**Finding a crystal with a given density among crystals that contain phosphorus**

Below, 13 crystals that contain phosphorus are examined one at a time until one has a density within 0.200 g/cm³ of 8.601 g/cm³. Each density is calculated with r2SCAN in the unnamed code. The following table lists the known mean atomic mass of each candidate.

\begin{tabular}{lrr}
\hline
candidate & structure & mean atomic mass (u) \\
\hline
Ba3P2 & P-3m1 & 94.8 \\
Ga3InP4 & Amm2 & 56.0 \\
BP & I-4m2 & 20.9 \\
Sb2P & cubic Laves & 91.5 \\
ZnGeP2 & I-42d & 50.0 \\
AlPO3 & R-3c & 21.2 \\
GaIn3P4 & Pmm2 & 67.3 \\
PtP & zinc blende & 113.0 \\
BP & rock salt & 20.9 \\
CdSiP2 & chalcopyrite & 50.6 \\
Ga4AsP3 & P-43m & 55.8 \\
Lu2AsP & P4/mmm & 114.0 \\
Lu2AsP & R-3m & 114.0 \\
\hline
\end{tabular}

The choice is guided by what earlier results show for crystals that contain phosphorus: where the mean atomic mass is higher, the density is mostly higher as well. For the first candidate, Ga3InP4, the density comes out as 4.305 g/cm³. Since the value falls short of the target, Lu2AsP (P4/mmm) was taken next because of its higher mean atomic mass of 114.0 u. The result is 8.620 g/cm³. This crystal is the one the search was for. It took two runs to find it.